Screening films that contain zirconium for a crystal with a given ionisation energy

The aim is to find which of 8 films that contain zirconium has an ionisation energy of 6.1 eV within 0.1 eV. Calculations with HSE06@PBE in GPAW 26.7.0 treat the candidates one after the other. The geometries stem from an earlier relaxation at the PBE level. We list the band gap of all candidates, taken from earlier calculations, in the table below.

```
candidate          crystal structure                     film  band gap (eV)
ZrHfSeO3(010)                      –  10 Å, Se at the surface          3.097
Li2ZrO3(010)                    C2/c                   13.6 Å          4.838
Zr2Rh2BiSb(11-20)                R3m                    9.0 Å          0.504
ZrSiO4(001)                   I4_1/a                    5.3 Å          6.119
Zr2WO6(010)                        –    8 Å, W at the surface          2.748
Zr5Se2O8(001)                      –  14 Å, Se at the surface          3.009
MgZrO3(11-20)                    R3c                    8.0 Å          5.271
Zr2SO3(010)                        –   10 Å, S at the surface          3.604
```

Earlier results for films that contain zirconium show that those with a larger band gap mostly have a higher ionisation energy, and this guides the choice of candidates.

The search begins with ZrSiO4(001), which yields 8.6 eV. The value exceeds the target. We therefore choose Zr5Se2O8(001), whose band gap is smaller at 3.009 eV, and obtain 6.8 eV. A smaller band gap should lower the result, so we calculate Zr2WO6(010), with 2.748 eV, and find 6.1 eV. This crystal fulfils the criterion, which concludes the search.